PET-OMat-S calculations in UPET are run one candidate at a time to find which of 15 crystals of space group P3m1 has a mean nearest-neighbour distance of 2.521 Å, within 0.030 Å.

Each candidate's mean atomic mass is known beforehand and shown in the table below.

```
candidate      mean atomic mass (u)
Ti3Al2Mo3C4                      44
MnZn5O6                          40
Mg2Cd2TeS3                       62
GaBSbN                           54
GaBiAsP                          96
Al3CuIr                          67
Al3Ga3SbAs5                      66
MnZnTeSe                         82
Ga3P2N                           48
AlIn2P3                          58
TaMoN                            97
Ta3Nb5P8                         78
InCu2Pd2SnBi2                   124
Al2Ga2AsP3                       45
NbSi3C4                          28
```

For crystals of space group P3m1, earlier results indicate that the mean nearest-neighbour distance is mostly larger where the mean atomic mass is higher, which informs the choice of candidate.

GaBiAsP is the first candidate. Its mean nearest-neighbour distance is 2.556 Å.

Ta3Nb5P8 follows, as its mean atomic mass of 78 u is lower and the last result was too high. The result is 2.548 Å.

With the target of 2.521 Å met within the tolerance, this crystal is the one that was looked for.